At which biaxial strain in the (010) plane does Ga3Sb2P (Imm2) reach a volume per atom of 25.15 Å³, within 0.06 Å³? We answer that by running WC calculations in SIESTA 5.4.2. Keep in mind that the choices are -3.6, -2.4, -1.2 and 0 %. We can't do a run at any other setting.

The first run, at 0 %, gives 25.98 Å³. So far the result is too high. The physics helps here: stretching a crystal usually gives it more volume. Following that, we pick −2.4 %, which comes out at 25.12 Å³. That's within the tolerance of the target, so we can stop here. Between the runs, exactly 25.15 Å³ would fall at approximately −2.32 %, by interpolation.